Calculations with PBE+D4 in CP2K 2026.2 were run on one candidate at a time to find which of 12 sheets that contain gallium had a band gap of 0.9 eV, within 0.1 eV.

For each candidate, mean nearest-neighbour distance was available from earlier calculations and is shown here.

| candidate | form | mean nearest-neighbour distance (Å) |
|---|---|---|
| AlGaCl6 | 2 layers | 2.340 |
| GaS | 2 layers | 2.342 |
| GaSe | single layer | 2.462 |
| Ga2SeS | single layer | 2.410 |
| GaAgSeS | single layer | 2.462 |
| GaN | single layer | 1.855 |
| GaTlSeS | single layer | 2.541 |
| Ga2TeSe | 3 layers | 2.507 |
| GaInSeS | single layer | 2.516 |
| Ga2Bi2Te2SeS3 | single layer | 2.645 |
| Ga4TeSe2S | single layer | 2.453 |
| Ga2Te3 | single layer | 2.775 |

Candidates were picked using a trend seen in earlier results for sheets that contain gallium, where those with a larger mean nearest-neighbour distance mostly showed a smaller band gap. The first candidate was AlGaCl6, with a band gap of 3.7 eV. The value was too high. The search moved to a larger mean nearest-neighbour distance with Ga2Te3 (2.775 Å), which gave 0.0 eV. The last two results, joined by a straight line, suggested a mean nearest-neighbour distance of about 2.669 Å. The next run was therefore for Ga2Bi2Te2SeS3, at 2.645 Å, and gave 0.5 eV. A straight line through the last two results put the target at a mean nearest-neighbour distance of about 2.541 Å. Of the remaining candidates, GaTlSeS came nearest, with 2.541 Å, and it gave 0.4 eV. Against the rule of thumb, the value for GaTlSeS lay further from the target, so mean nearest-neighbour distance was not all that counted. More candidates followed. To bring the value up toward the target, Ga4TeSe2S was taken next for its smaller mean nearest-neighbour distance of 2.453 Å. The result was 1.4 eV. A straight line through the last two results gave about 2.497 Å for the mean nearest-neighbour distance at the target. The candidate left closest to this was Ga2TeSe, at 2.507 Å, and it gave 0.9 eV. The tolerance was met with this crystal, and the search ended.